This section determines the biaxial strain in the (111) plane that brings the strain normal to the plane of Pd3Sn (Cu3Au type) to -1.938 %, to within 0.300 %, using LDA as implemented in the unnamed plane-wave code. Calculations are available only at the settings -3, -1.5, +1.5 and +3 %.

At -1.5 %, the first calculation yields 1.335 %.

The value so far is too high. Since a crystal that is stretched in a plane usually gets thinner across it, the next run used +3 %, which gave -2.631 %.

The target is bracketed by the runs at -1.5 % and +3 %. A calculation at +1.5 %, in between, gives -1.312 %.

Although the target of -1.938 % lies between the results for +1.5 % and +3 %, which are adjacent settings, neither result is within the tolerance. Of the two, +1.5 % comes closest, giving -1.312 %. Interpolating linearly between them, the target would be reached at about +2.2 %.